Here the goal is an effective hole mass of 2.550 mₑ, to within 0.040 mₑ, among 10 crystals that contain aluminium. I did the calculations one by one with PBE in VASP.

The table below lists the minimum direct gap of every candidate, as known from earlier calculations.

\begin{tabular}{lrr}
\hline
candidate & structure & minimum direct gap (eV) \\
\hline
Al3AsP2 & Pmn2\_1 & 1.32 \\
LiAlO2 & P4\_12\_12 & 4.60 \\
YScAlN3 & Pm & 0.67 \\
Al3InAs2P2 & Pm & 1.16 \\
LuAl2GaS6 & R3 & 1.84 \\
Sc3AlIn2N6 & P3m1 & 1.52 \\
Al5GaP6 & Cm & 2.01 \\
Al2BAsN4 & Pm & 2.36 \\
AlInS3 & C2/m & 0.90 \\
HfAlN2F & P-6m2 & 1.89 \\
\hline
\end{tabular}

In earlier results for crystals that contain aluminium, the ones with a larger minimum direct gap mostly had a larger effective hole mass, which is what I used here. The first candidate is AlInS3, and its effective hole mass comes out as 0.357 mₑ. To bring the value up, LiAlO2 is chosen for its larger minimum direct gap (4.60 eV). Result: 2.574 mₑ. So this crystal is the answer, after two runs.